Calculations with WC, performed in ABINIT, were used to establish at which biaxial strain in the (100) plane the Fermi velocity of MoB (Cmcm) came to 5.677 ×10⁵ m/s within a tolerance of 0.020 ×10⁵ m/s. Structural relaxation had been carried out separately, with r2SCAN, prior to these calculations. No settings other than 0, +1.2, +2.4 and +3.6 % could be used for the runs.

The search began at +1.2 %, where the result was 5.760 ×10⁵ m/s.

The result exceeded the target. With only one run, the direction of change was not yet known, so a further run was made at +3.6 %, which gave 5.488 ×10⁵ m/s.

A straight line through the last two results reached the target at about +1.9 %. The nearest available setting was +2.4 %, which gave 5.672 ×10⁵ m/s.

This met the target of 5.677 ×10⁵ m/s within the tolerance, and no further runs were made.